We ask at which thickness of a film with (010) faces the band gap of InAgS2 (Pna2_1) reaches 0.790 eV, within 0.050 eV, and answer this with calculations using LDA in VASP. The structures we use had previously been relaxed with a different method, r2SCAN. Runs are available at 4.1, 8.2, 12.3 and 16.3 Å and at no other settings.

At 8.2 Å, the first calculation yields 1.208 eV. This is too high, and a single run does not show which way to go, so a second run follows at 12.3 Å. It gives 0.966 eV. Still short of the target after a step in the right direction, the search proceeds to 16.3 Å and finds 0.816 eV. The value now falls within the tolerance, which ends the search after three runs.